Which of 16 crystals of three elements has an effective hole mass of 1.34 mₑ, within 0.08 mₑ? The effective hole mass is calculated with SCAN in GPAW for one candidate at a time. The structures were taken from an earlier relaxation with r2SCAN. The band gap of the candidates, as obtained in earlier calculations, is summarised in the following table.

```
candidate         structure  band gap (eV)
KNbSe3                  R3m          0.319
Si3SnO8                P3m1          3.883
Hf2SnO6               P-3m1          3.199
KGe2Br5              I4/mcm          2.238
B3AsP2                 Imm2          1.395
KPb2Br5              I4/mcm          3.206
Ga5AsP4                  Cm          1.745
Al6AsP5                C222          1.792
Ga6AsP5                C222          1.768
CdZnS2                P-4m2          1.825
ZnCdTe2                P3m1          1.003
In5AsP4                  Cm          0.671
Cs2GeH6               Fm-3m          1.898
KS3Br                   R3m          1.817
LaTaO4                 Cmmm          2.752
PbTiO3     cubic perovskite          2.014
```

Earlier results for crystals of three elements show that those with a larger band gap mostly have a larger effective hole mass. This guides the choice of candidates.

The search starts with B3AsP2, whose effective hole mass comes out as 0.27 mₑ. Because the result is too low, LaTaO4 is calculated next. Its band gap of 2.752 eV is larger, and it yields 1.31 mₑ. This crystal matches the target 1.34 mₑ, so the search stops here after two runs.